Which of 8 crystals that contain indium has a band gap of 1.20 eV, within 0.03 eV? To answer this, we calculate the band gap with HSE06 in PySCF 2.15.1, one candidate at a time. The crystal structures were relaxed beforehand with PBE+D3(BJ), a different method from the one used for these values.

The table below gives the known mean atomic mass of each candidate.

```
candidate,structure,mean atomic mass (u)
Ga3InSe4,P3m1,79.98
In2SeS,P-3m1,85.17
Ga3InS4,P3m1,56.53
Ga3InTe4,P3m1,104.30
In2TeS,P3m1,97.32
InS,P6_3/mmc,73.44
InSe,C2/m,96.90
InTe,P6_3/mmc,121.21
```

Earlier results for crystals that contain indium show that those with a higher mean atomic mass mostly have a smaller band gap, and this guides the choice of candidates.

We begin with InTe. Its band gap comes out as 0.72 eV.

As the value falls short of the target, a crystal with a lower mean atomic mass is chosen next. This is Ga3InTe4, at 104.30 u, and the result is 0.68 eV.

Here the result for Ga3InTe4 went the wrong way, against what the rule of thumb suggests. The mean atomic mass is therefore not all that counts. We continue with the search. As the value falls short of the target, a crystal with a lower mean atomic mass is chosen next. This is In2SeS, at 85.17 u, and the result is 1.21 eV.

Since the result lies within the tolerance of the target, this is the crystal we were searching for.